This search aims to find the strain along [1-100] under uniaxial stress at which CrFeB4 (P-6m2) attains a mean nearest-neighbour distance of 1.878 Å, to within 0.001 Å, using PET-OMat-S calculations in UPET. Only the settings -2, -1, 0, +1 and +2 % were available for the calculations, and any answer must be drawn from them.

We begin at -2 %, which yields 1.873 Å. The value so far was too low. Because stretching a crystal usually moves its atoms apart, the next run used -1 %, which gave 1.875 Å. Since the last change was in the right direction but too small, we go further to 0 % and obtain 1.877 Å. The result falls within the tolerance, which ends the search after three runs.